Which of 8 crystals of space group R-3m has an effective electron mass of 0.53 mₑ, within 0.01 mₑ? The effective electron mass is calculated with PBE in CP2K, one candidate at a time. The crystal structures were relaxed beforehand with PBEsol, a different method from the one used for the values here.

Values of the minimum direct gap for all candidates, known from earlier calculations, are given here.

| candidate | minimum direct gap (eV) |
|---|---|
| Sc2AlInN4 | 2.11 |
| MgO | 4.07 |
| Sc2Al2InN5 | 2.33 |
| Sc4GaN5 | 1.33 |
| KRhO2 | 1.72 |
| Y2Sc2InN5 | 1.21 |
| Al4InN5 | 3.27 |
| Y4InN5 | 1.14 |

Earlier data on crystals of space group R-3m show a tendency that helps here. Those with a larger minimum direct gap mostly also have a larger effective electron mass, and the next candidate is chosen accordingly. The first calculation, for Y2Sc2InN5, gives an effective electron mass of 0.32 mₑ. Because this is too low, we try Sc2AlInN4, which has a larger minimum direct gap (2.11 eV), and obtain 0.53 mₑ. That is within the tolerance of the target, and this crystal is the one we wanted.